The question for this entry: at which biaxial strain in the (001) plane does the strain normal to the plane of LaMnGa2 (P4/mmm) reach -1.1 %, within 0.2 %? We answer it with PBEsol calculations in GPAW 26.7.0. Only -2.4, -1.2, +1.2 and +2.4 % are available as settings for a run.

A first calculation at -2.4 % yields 3.0 %. Our last value was too high, and since a crystal that is stretched in a plane usually gets thinner across it, we know where to look next. The run at -1.2 % gives 1.2 %. Fitting a straight line to the last two runs gives an estimate of about +0.3 %. We take +1.2 %, as close as we can get, and obtain -0.8 %. Since the last step fell short, the next setting is +2.4 %, beyond it. It yields -1.6 %. We stop here with no setting that works. The results for +1.2 % and +2.4 % lie on either side of -1.1 %, and these two settings are next to each other, so there is nothing in between to try. Neither is within the tolerance. The closest is +1.2 %, giving -0.8 %, and a straight line between the two results crosses the target at about +1.6 %.